The task is to find the biaxial strain in the (001) plane that brings the band gap of SiC3 (P-4m2) to 0.887 eV, within 0.040 eV. Each run is a PBEsol calculation in VASP. Runs are available only at -2, -1, 0, +1 and +2 %.

The starting point is −2 %. There the value is 0.786 eV. The first run used an extreme setting. Its value is too low. Only settings on one side remain. The next run uses 0 %. It gives 1.145 eV. Draw a straight line through the last two results. It meets the target near −1.4 %. We run the nearest setting, −1 %, and get 0.968 eV. The target, 0.887 eV, falls between the results for −2 % and −1 %. These two settings are neighbours. Neither run comes within the tolerance. −1 % is closest, with 0.968 eV. Linear interpolation puts the target at about −1.4 %.